The search covers 10 films with (100) faces, of which one with an ionisation energy of 4.385 eV, to within 0.100 eV, is required. Each candidate is calculated individually with PBE in VASP. The structures used here are those obtained from a previous relaxation with r2SCAN.

Earlier calculations provide the band gap for every candidate, as given in the following table.

```json
[
  {"candidate": "MgSb2O6(100)", "crystal structure": "P4_2/mnm", "film": "9.4 Å", "band gap (eV)": 1.856},
  {"candidate": "AlIn2As3(100)", "crystal structure": "I-4m2", "film": "10.5 Å", "band gap (eV)": 0.813},
  {"candidate": "Si2Ge3Sn(100)", "crystal structure": "I-4m2", "film": "6.1 Å, H-capped", "band gap (eV)": 1.022},
  {"candidate": "SiGe2(100)", "crystal structure": "C2/m", "film": "5.9 Å, H-capped", "band gap (eV)": 1.494},
  {"candidate": "Si5Ge(100)", "crystal structure": "Imm2", "film": "3.9 Å, H-capped", "band gap (eV)": 2.090},
  {"candidate": "Sc2GaN3(100)", "crystal structure": "Cmc2_1", "film": "16.1 Å", "band gap (eV)": 1.043},
  {"candidate": "AlGa4As5(100)", "crystal structure": "Imm2", "film": "8.1 Å", "band gap (eV)": 1.075},
  {"candidate": "Sr2TaGaO6(100)", "crystal structure": "I4/m", "film": "11.1 Å", "band gap (eV)": 3.259},
  {"candidate": "KH2N(100)", "crystal structure": "P4_2/ncm", "film": "12.4 Å", "band gap (eV)": 2.036},
  {"candidate": "LaTaSiGeO8(100)", "crystal structure": "I-4m2", "film": "10.4 Å", "band gap (eV)": 2.597}
]
```

For films with (100) faces, earlier results suggest that a larger band gap usually accompanies a higher ionisation energy, and the candidates are chosen with this in mind.

For Sr2TaGaO6(100), the first candidate, the calculation yields 5.839 eV.

Since the value exceeds the target, the next candidate should have a smaller band gap. The choice falls on LaTaSiGeO8(100) (2.597 eV), which gives 6.814 eV.

For LaTaSiGeO8(100), the value departs from the target rather than approaching it. This shows that the band gap is not all that matters, and further candidates are considered. Being too high, this value points to a crystal with a smaller band gap. SiGe2(100), with 1.494 eV, is calculated next and gives 4.535 eV.

To lower the result, the search moves to a smaller band gap, selecting AlGa4As5(100) (1.075 eV). The value obtained is 5.020 eV.

The result for AlGa4As5(100) has moved away from the target, contrary to the rule of thumb, which indicates that the band gap is not the only factor involved. The search nonetheless continues. Being too high, this value points to a crystal with a smaller band gap. Si2Ge3Sn(100), with 1.022 eV, is calculated next and gives 4.426 eV.

This identifies the crystal sought, and the search concludes after five runs.